A target effective hole mass among crystals of space group Pmm2

We're looking among 13 crystals of space group Pmm2 for one with an effective hole mass of 0.40 mₑ, give or take 0.02 mₑ. Each candidate is calculated with r2SCAN in VASP 6.6.1, one after the other.

From earlier calculations, we already know the band gap of each candidate:

| candidate | band gap (eV) |
|---|---|
| YAgTeS | 0.455 |
| MgCdHg2Te4 | 0.640 |
| AlGa3P3N | 0.990 |
| YSc3Al2N6 | 0.896 |
| AlIn5As4P2 | 0.676 |
| Cd3HgSe2S2 | 0.716 |
| KLaTi2O6 | 2.234 |
| AlGa3Sb2As2 | 0.572 |
| MgCdHg2Se4 | 0.575 |
| MgCdHg2S4 | 1.048 |
| Zn4Te2SeS | 1.442 |
| In3As2P | 0.350 |
| Ga3In3As5P | 0.443 |

Among crystals of space group Pmm2, a larger band gap has mostly gone with a larger effective hole mass in earlier results, so we can use the band gap as a guide.

1. For the first run we take MgCdHg2Se4 and get 0.17 mₑ.
2. Too low. We go to a larger band gap and take YSc3Al2N6, whose band gap is 0.896 eV. That gives 0.40 mₑ.

So the answer is YSc3Al2N6, with 0.40 mₑ. It took two runs to get there.